# Which strain along [001] under uniaxial stress gives BiSb3Te5Se (R3m) the transverse strain I wanted

At what strain along [001] under uniaxial stress does BiSb3Te5Se (R3m) reach a transverse strain of -0.35 %, within 0.03 %? I worked it out with PET-MAD-S 1.6+D3(BJ) calculations in UPET. The only settings I can do runs at are -1.5, -0.75, +0.75 and +1.5 %.

First I tried -1.5 %. That gives 0.34 %. So far the value is too high. We know that a crystal that is stretched in one direction usually shrinks across it, so the next setting I tried was +0.75 %. It gave -0.19 %. A straight line through the last two runs reaches the target at about +1.43 %. The nearest setting I can use is +1.5 %, which gives -0.36 %. This is close enough to -0.35 %, so no further runs were needed.